In this example we search 10 crystals that contain lead for a minimum direct gap of 2.57 eV, allowing 0.10 eV, and we calculate the minimum direct gap of one candidate at a time with r2SCAN in GPAW 26.7.0.

The table below gives the formation energy of every candidate, taken from earlier calculations.

```json
[
  {"candidate": "ZrSnPb2O6 (P4mm)", "formation energy (eV/atom)": -2.1468},
  {"candidate": "Pb2SeS (P4/mmm)", "formation energy (eV/atom)": -0.6677},
  {"candidate": "ZnPb2S3 (Immm)", "formation energy (eV/atom)": -0.6176},
  {"candidate": "Si5Ge6Pb (Cm)", "formation energy (eV/atom)": 0.0975},
  {"candidate": "Ti2SnPb3O9 (Pmm2)", "formation energy (eV/atom)": -2.2039},
  {"candidate": "Sc2PbB2O7 (R32)", "formation energy (eV/atom)": -2.7785},
  {"candidate": "CdPbS2 (P3m1)", "formation energy (eV/atom)": -0.6122},
  {"candidate": "LaAgPbTeO6 (F-43m)", "formation energy (eV/atom)": -1.5632},
  {"candidate": "Cs2PbCl6 (Fm-3m)", "formation energy (eV/atom)": -1.6246},
  {"candidate": "HfPbO3 (I4/mcm)", "formation energy (eV/atom)": -2.7402}
]
```

Among crystals that contain lead, a higher formation energy has mostly gone together with a smaller minimum direct gap in earlier results. We use this trend to decide which candidate to try next.

We start with Pb2SeS, whose minimum direct gap comes out as 0.50 eV. As the last result is too low, we pick Ti2SnPb3O9, whose formation energy of -2.2039 eV/atom is lower, and find 2.51 eV. The result lies close enough to the target of 2.57 eV, and this crystal is therefore the one sought.